This search determined the biaxial strain in the (010) plane at which the volume per atom of ZrCl4 (P2/c) equalled 28.31 Å³ within 0.09 Å³, using PET-MAD-S 1.6+D3(BJ) in UPET. The available settings were limited to -2.4, -1.2, 0, +1.2 and +2.4 %, and no runs were made at other values.

A first calculation at 0 % yielded 27.38 Å³.

It was known that stretching a crystal usually gives it more volume. As the value was too low, +2.4 % was chosen next, and it gave 28.31 Å³.

With this value inside the tolerance, the search was complete after two runs.